Goal: among 11 crystals of two elements, one with an electronic permittivity of 4.540, within 0.200. The electronic permittivity is calculated per candidate with PBE in VASP 6.6.1. Previous calculations provide the band gap of each candidate. The table lists them.

```
candidate,band gap (eV)
Sc2O3 (P6/mmm),1.41
MgSe (R3m),2.55
BAs (zinc blende),1.20
CaCl2 (fluorite),4.88
CaCl2 (Pnnm),5.36
GeC (wurtzite),2.35
TlI (CsCl type),1.82
CsCl (rock salt),4.83
LiCl (wurtzite),5.93
Rb2Se (antifluorite),1.79
LiCl (rock salt),6.29
```

Earlier results for crystals of two elements show that those with a larger band gap mostly have a lower electronic permittivity. This guides the choice of the next candidate.

First we calculate BAs: the electronic permittivity is 9.863. We need a lower value and therefore a larger band gap. The next candidate, CaCl2 (fluorite) (4.88 eV), yields 3.084. We need a higher value and therefore a smaller band gap. The next candidate, CsCl (4.83 eV), yields 2.365. Against expectation, CsCl moved the result away from the target. The band gap alone does not decide, and the search continues. Since the value is below the target, the next choice is MgSe, whose band gap is smaller at 2.55 eV. The result is 4.644. This crystal is the one that was looked for, and the search ends.